At which biaxial strain in its plane the maximum zone-centre phonon frequency without LO shift of ZnCdCl4 (single layer) reaches 217 cm⁻¹, within 1 cm⁻¹, is determined below by a series of MACE-MPA-0 calculations in MACE. The available runs are restricted to the settings 0, +1.2, +2.4 and +3.6 %.

At +2.4 %, the first run yields 222 cm⁻¹.

As the value is too high and its dependence on the setting is not yet known, the next run is placed at 0 %. It gives 233 cm⁻¹.

A straight line through the last two runs reaches the target at about +3.5 %. The nearest available setting is +3.6 %, which gives 217 cm⁻¹.

This meets the target within the tolerance, and the search is concluded.